The search covers 9 crystals of space group Immm, with a longitudinal speed of sound of 6.7 km/s, within 0.1 km/s, as the aim. One candidate at a time is calculated with MACE-MPA-0 in MACE 0.3.16. The table gives the known mean atomic mass of each candidate.

```
candidate  mean atomic mass (u)
Fe3Ni2                       57
Ir3SiO8                      61
MnFeNi5Pt                    75
Y2ScIn2N5                    52
TiTaGe2                      94
VCrB4                        24
MnCo5NiPt                    75
MgMn3F8                      28
Nb2VCN2                      46
```

For crystals of space group Immm, earlier results show that a higher mean atomic mass mostly goes with a lower longitudinal speed of sound, and this guides the choice.

The search starts with MnCo5NiPt, which gives 5.5 km/s.

This result is too low, so a crystal with a lower mean atomic mass is taken next: Fe3Ni2, with a mean atomic mass of 57 u. It gives 5.5 km/s.

Since the result is too low, Nb2VCN2 is taken next, with its lower mean atomic mass of 46 u. It gives 7.4 km/s.

Drawn through the last two results, a straight line meets the target at a mean atomic mass of about 50 u. Nearest among those left is Y2ScIn2N5, at 52 u. It yields 6.7 km/s.

With this value inside the tolerance, the search is complete after four runs.